Among 10 films with (10-10) faces, we look for one with a surface energy of 2.32 J/m², within 0.08 J/m². The surface energy is calculated with PBE using VASP 6.6.1, for one candidate after another.

Earlier calculations already give the mean nearest-neighbour distance of each candidate, as listed in the table below.

```
candidate	crystal structure	film	mean nearest-neighbour distance (Å)
AlSb(10-10)	wurtzite	7.6 Å	2.654
Si5SnC6(10-10)	P31m	14.3 Å	1.879
NiPd(10-10)	P-3m1	7.0 Å	2.490
MnBi(10-10)	NiAs type	7.5 Å	2.792
Co(10-10)	P6_3/mmc	6.5 Å	2.440
AuPt(10-10)	R-3m	4.9 Å	2.692
NiCuTe2(10-10)	P-3m1	7.2 Å	2.589
NiRu(10-10)	R-3m	6.1 Å	2.505
Hf2TiCN2(10-10)	P-3m1	5.5 Å	2.033
CoRu(10-10)	P-3m1	6.9 Å	2.481
```

For films with (10-10) faces, a larger mean nearest-neighbour distance has mostly gone together with a lower surface energy in earlier results. We use this to decide which candidate to try. The first candidate is AuPt(10-10), with a surface energy of 1.18 J/m². As the value falls short of the target, a crystal with a smaller mean nearest-neighbour distance is chosen next. This is Co(10-10), at 2.440 Å, and the result is 2.27 J/m². That is close enough to 2.32 J/m², and the search ends with this crystal.